For CrMoB8 (C2/m), the volume per atom depends on the biaxial strain in the (010) plane. Runs with PBEsol in Quantum ESPRESSO find the biaxial strain in the (010) plane that gives 8.23 Å³, within 0.02 Å³. Runs are possible only at 0, +1, +2 and +3 %.

First run at +2 %. Result: 8.10 Å³.

The value is too low. We know that stretching a crystal usually gives it more volume. So we move to +3 %. The result is 8.23 Å³. This matches 8.23 Å³ within the tolerance. The search stops after two runs.